### Search of crystals of space group R-3m for a wanted elastic constant C11

Calculations with PET-OMat-S in UPET were used to find, among 12 crystals of space group R-3m, one whose elastic constant C11 is 99.62 GPa, within 10.00 GPa. One candidate was calculated at a time.

For each candidate the mean nearest-neighbour distance was known beforehand from earlier calculations, as shown in the following table.

| candidate | mean nearest-neighbour distance (Å) |
|---|---|
| GdYSb2 | 3.1161 |
| TaB2 | 1.9593 |
| Zr3TaN4 | 2.2598 |
| MnAl2Pt4Ir | 2.5777 |
| HfTi6C7 | 2.1878 |
| Fe2SbBr | 2.6393 |
| Mn2GaInNi4 | 2.4818 |
| Cr6GaSi | 2.4761 |
| Li4InAgGe2 | 2.7010 |
| Ta2Mo3 | 2.7502 |
| FeCo2Pd4 | 2.6311 |
| GaAuTe2 | 2.9176 |

Earlier results for crystals of space group R-3m show that those with a larger mean nearest-neighbour distance mostly have a lower elastic constant C11, and this was used to guide the choice of candidates.

1. The search was started with Ta2Mo3, which gave 344.29 GPa.
2. The result exceeded the target, and GdYSb2, whose mean nearest-neighbour distance was 3.1161 Å, was chosen for its larger mean nearest-neighbour distance. It gave 93.63 GPa.

The search ended with GdYSb2: its value of 93.63 GPa meets the target, after two runs.